## Matching a required electron affinity within sheets that contain selenium

Which of 9 sheets that contain selenium has an electron affinity of 3.446 eV within 0.050 eV? Candidates are calculated one at a time with HSE06 in VASP. The geometries used here come from an earlier relaxation with r2SCAN+D3(BJ).

Candidate band gaps from earlier calculations are tabulated below.

```
candidate                            form  band gap (eV)
Sb2Se3                           3 layers          0.516
TiSn3SeS7                    single layer          1.330
Sb2TeSe2             parallel, Se over Se          1.060
Sb6Te7Se2                    single layer          1.047
WMoTeSe3                         2 layers          1.443
ZrHf2Se4S2                       2 layers          1.402
BiSbTe2Se                        2 layers          0.826
GaSe        turned 180°, Se over a hollow          2.457
MoTeSe                           3 layers          1.480
```

The choice of candidate follows a trend seen in earlier results for sheets that contain selenium. There, a larger band gap mostly comes with a smaller electron affinity. The search starts with MoTeSe, which gives 3.755 eV. Since the value exceeds the target, GaSe is chosen next for its larger band gap of 2.457 eV. Result: 3.457 eV. This crystal is the one sought. The search is complete.